Finding a target Young's modulus among crystals that contain strontium

We search 13 crystals that contain strontium for a Young's modulus of 224 GPa, within 8 GPa. Each candidate is calculated in turn with PBE in the unnamed code.

Earlier calculations provide the formation energy for each candidate, as listed in the table.

\begin{tabular}{lrr}
\hline
candidate & structure & formation energy (eV/atom) \\
\hline
SrCa2F6 & I4/mmm & -3.913 \\
SrCaO2 & R-3m & -2.808 \\
BaSrIn2O5 & Cc & -2.068 \\
SrMn2O4 & I4\_1/a & -2.082 \\
BaSrHf2O6 & P4/mmm & -3.307 \\
Sr2NbBiO6 & Amm2 & -2.419 \\
Ba2SrZr3O9 & P4/mmm & -3.270 \\
SrSn2PbO6 & P4/mmm & -1.735 \\
SrAg4PbO4 & C2 & -0.847 \\
SrHgPCl & Pmm2 & -0.987 \\
SrSn2PbO6 & Pmm2 & -1.746 \\
Sr2ZrRuO6 & P4/mmm & -2.485 \\
BaSrGa4 & Pmmm & -0.494 \\
\hline
\end{tabular}

Earlier work on crystals that contain strontium shows a trend. A higher formation energy mostly comes with a lower Young's modulus. The next candidate is chosen with this in mind.

1. For SrMn2O4, the first candidate, the Young's modulus is 109 GPa.
2. Since the result is too low, BaSrHf2O6 comes next. Its formation energy of -3.307 eV/atom is lower. The calculation gives 241 GPa.
3. The last two results define a straight line. It meets the target at a formation energy of about -3.149 eV/atom. Ba2SrZr3O9, at -3.270 eV/atom, is nearest among those left. It yields 225 GPa.

This meets the target of 224 GPa, so the search ends here.